Screening crystals that contain sulfur by their density

Our goal is a density of 2.47 g/cm³, within 0.10 g/cm³, and the candidates are 8 crystals that contain sulfur. Each is calculated separately with PET-MAD-S 1.6 using UPET 0.3.1.

Each candidate's mean atomic mass, known beforehand, appears in the table that follows.

| candidate | structure | mean atomic mass (u) |
|---|---|---|
| Zn3Hg2SeS4 | I-4m2 | 80 |
| Li2GeS3 | Cc | 30 |
| Na2WS4 | spinel | 51 |
| Ga2TeSeS | Cc | 76 |
| MgCd5S6 | P3m1 | 65 |
| CsRbSCl6 | P4_2/mmc | 51 |
| Mg2SnPb2S5 | R3m | 74 |
| HgPbTeS | P3m1 | 142 |

Among crystals that contain sulfur, a higher mean atomic mass has mostly gone together with a higher density in earlier results, and the search uses this to decide which candidate to try. For the first candidate, MgCd5S6, the density is found to be 4.33 g/cm³. Since the value lies above the target, we turn to a crystal with a lower mean atomic mass, namely Na2WS4 with 51 u, and obtain 3.52 g/cm³. A linear estimate from the last two results places the target at a mean atomic mass of roughly 33 u. Among those left, Li2GeS3, with 30 u, is nearest, and its result is 2.49 g/cm³. With that, the search is over, since this crystal matches the target within the tolerance after three runs.